Calculations with PBE+D3(BJ) in VASP are used to find the strain along [0001] under uniaxial stress at which the minimum direct gap of GaS (R3m) equals 1.836 eV within 0.020 eV. Runs are restricted to 0, +1.2, +2.4 and +3.6 %, and the search is confined to these settings.

Starting at 0 %, the result is 1.633 eV. The search began at the limit of the available settings, and the result there was too low. With only one direction left open, the next run took +2.4 % and returned 1.799 eV.

The last step went the right way but not far enough, so +3.6 % comes next. It gives 1.875 eV. No available setting meets the tolerance. The target of 1.836 eV falls between the results of the adjacent settings +2.4 % and +3.6 %, with +2.4 % the closer at 1.799 eV. By linear interpolation the target would be reached at about +3.0 %.

The following table gathers these runs in the order in which they were made.

```
strain (%)  minimum direct gap (eV)
0                             1.633
2.4                           1.799
3.6                           1.875
```